Effect of biaxial strain in its plane on the ionisation energy of BSb (single layer)

The target is an ionisation energy of 4.51 eV for BSb (single layer), within 0.01 eV. To find the biaxial strain in its plane that gives it, runs with PBE in Quantum ESPRESSO 7.5 were made. Runs are restricted to 0, +1.2, +2.4 and +3.6 %, and no intermediate settings can be computed.

The search begins at +2.4 %, which gives 4.62 eV.

With the value above the target and only one run so far, a second run at 0 % is needed. It yields 4.51 eV.

This lies within the tolerance, and the search ends here.